**Screening crystals of space group P422 for a required maximum zone-centre phonon frequency without LO shift**

This search covers 12 crystals of space group P422. The goal is a maximum zone-centre phonon frequency without LO shift of 739.1 cm⁻¹ within 20.0 cm⁻¹, and candidates are calculated one after another using PET-OMat-S in UPET.

The table below lists the volume per atom of each candidate, taken from earlier calculations.

| candidate | volume per atom (Å³) |
|---|---|
| ZrWTe8 | 30.36 |
| ZrWS8 | 19.03 |
| ZrHfV2O8 | 10.64 |
| TaSbS8 | 21.70 |
| WSnTe8 | 34.51 |
| ZrHfGe2O8 | 10.50 |
| ZrWSe8 | 23.05 |
| HfTi2NbO8 | 10.50 |
| ZrMoTe8 | 30.52 |
| HfTi2VO8 | 10.11 |
| TaSnS8 | 22.31 |
| TiWTe8 | 29.08 |

Earlier results for crystals of space group P422 show that those with a larger volume per atom mostly have a lower maximum zone-centre phonon frequency without LO shift. We use this to guide the choice of the next candidate. The first candidate is TiWTe8, and its maximum zone-centre phonon frequency without LO shift comes out at 239.5 cm⁻¹. Too low. We move to a crystal with a smaller volume per atom, namely HfTi2VO8 (10.11 Å³), which gives 747.8 cm⁻¹. This crystal falls within the tolerance of the target, so the search ends with it.